**Matching a desired formation energy across crystals of space group P6/mmm that contain nickel**

Among 12 crystals of space group P6/mmm that contain nickel, we searched for one with a formation energy of -0.279 eV/atom, within 0.010 eV/atom, calculating one candidate at a time with MACE at the MACE-MPA-0 level.

The following table collects the volumes per atom of the candidates, which are known from earlier calculations.

| candidate | volume per atom (Å³) |
|---|---|
| FeNiSn2 | 17.661 |
| In2Ni3Sb | 17.521 |
| CoNiSn2 | 17.097 |
| GaNi2 | 12.002 |
| In2Ni3Au | 17.217 |
| LaNi5 | 14.378 |
| KNi2Hg9 | 25.172 |
| YNi5 | 13.673 |
| In2Ni3Sn | 17.480 |
| ScNi5 | 12.933 |
| GdNi5 | 13.767 |
| LuNi5 | 13.277 |

For crystals of space group P6/mmm that contain nickel, earlier results indicate that the formation energy is mostly higher where the volume per atom is larger. We use this to guide the choice.

The first candidate is In2Ni3Sb, with a calculated formation energy of -0.168 eV/atom.

Being too high, this led us to a candidate with a smaller volume per atom, namely LaNi5 (14.378 Å³), for which the calculation gives -0.279 eV/atom.

This matches the target of -0.279 eV/atom within the tolerance, so this crystal is the one in question.